Among 13 crystals of space group R-3m, a crystal with an effective hole mass of 0.855 mₑ ± 0.020 mₑ is sought. Candidates are calculated one by one with LDA in CP2K 2026.2.

The candidates and their band gap, taken from earlier calculations:

```
candidate   band gap (eV)
Y2Al5N7              0.32
Ca2AsI               1.37
Na5BrCl4             4.11
MnSe                 0.35
La2SeCl2F2           2.58
Y2ScGaN4             0.45
Sc2Se3               0.90
Ca2PI                1.43
NaLaTe2              1.16
Ca2SbI               0.97
YScAl2N4             0.37
Y2Ga5N7              0.80
NaTlS2               0.65
```

The selection uses a trend seen in earlier results for crystals of space group R-3m: a larger band gap mostly comes with a larger effective hole mass.

Ca2SbI is taken first. Result: 0.434 mₑ. Below target, so the next choice is La2SeCl2F2, with a larger band gap of 2.58 eV. It yields 0.869 mₑ. This meets the target within the tolerance, and the search among the crystals ends here.